The question is at which biaxial strain in the (001) plane the density of GeO2 (rutile) reaches 6.04 g/cm³, within 0.01 g/cm³. I answered it with PET-OMat-S+D3(BJ) calculations in UPET. Any run would have to use one of -0.8, 0, +0.8 and +1.6 %.

Starting at +0.8 %, I got 5.97 g/cm³. The current value is too low. The relevant fact here is that stretching a crystal usually lowers its density. Following it, the next setting is -0.8 %. That run gives 6.11 g/cm³. A linear estimate through the last two runs points to about 0.00 %. 0 % is the nearest setting available, and it gives 6.04 g/cm³. This is close enough to 6.04 g/cm³. The search ends after three runs.

The table below lists every run in the order it was done.

| strain (%) | density (g/cm³) |
|---|---|
| 0.8 | 5.97 |
| -0.8 | 6.11 |
| 0 | 6.04 |